The search is for a crystal among 12 crystals that contain indium whose Sommerfeld coefficient is 2.198 mJ/(K²·mol of atoms) within 0.060 mJ/(K²·mol of atoms). Calculations with PBEsol+DMFT in w2dynamics are done for one candidate at a time. The crystal structures had been relaxed beforehand with r2SCAN, a different method from the one used here. The DMFT results are for the paramagnetic state at 600 K. Values of maximum instantaneous d-shell moment known from earlier calculations are listed below for each candidate:

```
candidate      structure  max. instantaneous moment of a d shell (μB)
InNiSn      half-Heusler                                        0.943
V2In              I4/mmm                                        1.941
In8CoCuPd2        I4/mmm                                        1.405
NbIn                R-3m                                        1.762
InCuPd2           I4/mmm                                        0.656
In2Rh       antifluorite                                        1.109
InNi3Sn2          P6/mmm                                        0.959
InAu4Pd7           P-43m                                        0.656
InAuPd      half-Heusler                                        0.655
In3Ru2Pb            Pmmm                                        1.456
InNi           CsCl type                                        0.930
InMo              P4/nmm                                        1.764
```

Earlier results for crystals that contain indium indicate that those with a larger maximum instantaneous d-shell moment mostly have a larger Sommerfeld coefficient, and the choice was guided by this.

InAuPd was calculated first and gives 0.914 mJ/(K²·mol of atoms). Too low a value is obtained, so the search moves to a larger maximum instantaneous d-shell moment. InMo, at 1.764 μB, gives 1.325 mJ/(K²·mol of atoms). To bring the result up, V2In was tried, having a larger maximum instantaneous d-shell moment of 1.941 μB. It gives 2.277 mJ/(K²·mol of atoms). No crystal meeting the criterion was identified in three runs. The required maximum instantaneous d-shell moment is estimated to lie between 1.764 μB and 1.941 μB, judging from the results obtained and the rule followed in the search. None of the candidates not yet computed has a value in that range. The best result was recorded for V2In: 2.277 mJ/(K²·mol of atoms).